At what strain along [0001] under uniaxial stress does Ti4AlN3 (P6_3/mmc) reach a mean nearest-neighbour distance of 2.1669 Å, within 0.0010 Å? To find out, I run calculations with PET-MAD-S 1.6+D3(BJ) in UPET 0.3.1. Runs are possible only at the following settings: -3, -1.5, 0, +1.5 and +3 %.

First run: at 0 %, the value is 2.1698 Å. So far the result is too high. It is known that stretching a crystal usually moves its atoms apart. That points to −1.5 % as the next setting, and it gives 2.1636 Å. Result: no suitable setting. −1.5 % and 0 % are adjacent, and the target of 2.1669 Å falls between their values, though neither is within the tolerance. Of the two, 0 % is closer, giving 2.1698 Å. Linear interpolation suggests the target would be met at about −0.7 %.